This section looks for a transverse speed of sound of 3.376 km/s, to within 0.100 km/s, among 11 crystals of four elements. The transverse speed of sound of each candidate is computed separately with PET-OMAD-S+D3(BJ) in UPET.

The mean atomic mass of each candidate is already known and is listed below.

```
candidate   structure  mean atomic mass (u)
AlGaInN3           Cm                    42
ScAl2GaN4        R-3m                    28
Li2NbBiO6          R3                    41
GaInBN3            Cm                    40
Al2GaInSb4         P1                    91
Sc2Al3GaN6       P3m1                    27
Zn2SiGeSb4        I-4                    90
ScGa2In3P6         Cm                    60
GaBiSO6          P312                    45
YSc2InN4         Cmmm                    44
YScAl2N4        P-42m                    30
```

For crystals of four elements, earlier results indicate that the transverse speed of sound is mostly lower where the mean atomic mass is higher. The choice of candidates follows this.

The search begins with ScGa2In3P6. Its transverse speed of sound is 2.361 km/s. Being below the target, this calls for a lower mean atomic mass. Li2NbBiO6, at 41 u, gives 2.895 km/s. Below the target, the search moves to a lower mean atomic mass and takes YScAl2N4 (30 u). This gives 3.367 km/s. This crystal meets the target of 3.376 km/s within the tolerance, and the search stops.